The aim is to find the share of Fe replaced by Co at which FeB (Pnma) has a lattice parameter c of 4.0140 Å, within 0.0020 Å. The lattice parameter c is calculated with PET-OMat-S in UPET. Only the settings 0, 6.25, 12.5 and 25 % are accessible to the calculations.

The search starts at 0 %, which gives 4.0217 Å.
Because the starting setting lies at the edge of the range and its result is too high, the remaining settings all lie on one side. Of these, 12.5 % is run next and yields 4.0054 Å.
Fitting a straight line to the last two results puts the target near 5.9 %. The run is made at 6.25 %, the nearest available setting, and gives 4.0137 Å.
The result matches 4.0140 Å within the tolerance. The search ends here.

All runs are collected in the following table in chronological order.

| share replaced (%) | c (Å) |
|---|---|
| 0 | 4.0217 |
| 12.5 | 4.0054 |
| 6.25 | 4.0137 |